## Finding a crystal with a chosen density among crystals of four elements

Using the unnamed code with rVV10, we calculate the density of one candidate at a time until one of the 9 crystals of four elements comes within 0.100 g/cm³ of 3.863 g/cm³.

The mean atomic mass of all candidates is known beforehand and is given in the table.

```
candidate   structure  mean atomic mass (u)
Ge4Te2SeS          Pm                    82
Ga3B5P2N6        P3m1                    26
Zr2TeSe2S        P3m1                    83
Ta3WTe3Se5       P3m1                   125
Ca2TaBiO6        Pmm2                    57
SeC2S2N2         Pnma                    28
InPbAsI2        P-6m2                   130
GeSnSb4Te8         Cm                   121
Al2In2P3N        Pmm2                    49
```

The search is guided by a trend seen in earlier results for crystals of four elements, where a higher mean atomic mass mostly goes with a higher density.

We start with Ta3WTe3Se5. Its density is 8.525 g/cm³. Too high. We therefore choose Ga3B5P2N6, with a lower mean atomic mass of 26 u, and obtain 3.067 g/cm³. Fitting a straight line through the last two points, we aim for a mean atomic mass of about 40 u. That leads us to Al2In2P3N (49 u), which gives 3.930 g/cm³. This crystal meets the target of 3.863 g/cm³ within the tolerance, so it is the one we were looking for. The search took three runs.